Finding the biaxial strain in the (001) plane at which Zr3PbO4F6 (Fm-3m) reached the in-plane stress we wanted

We used VASP 6.6.1 with PBEsol to work out which biaxial strain in the (001) plane gave Zr3PbO4F6 (Fm-3m) an in-plane stress of 3.482 GPa, allowing 0.400 GPa either way. Only the settings -1.5, -0.75, +0.75 and +1.5 % are admissible for the calculations.

The first run, at +0.75 %, gave 1.802 GPa.

Since more stretching needs more tensile stress, and our value was too low, we went to +1.5 % next. It came out at 3.419 GPa. This result was close enough to the target of 3.482 GPa, and the search ended after two runs.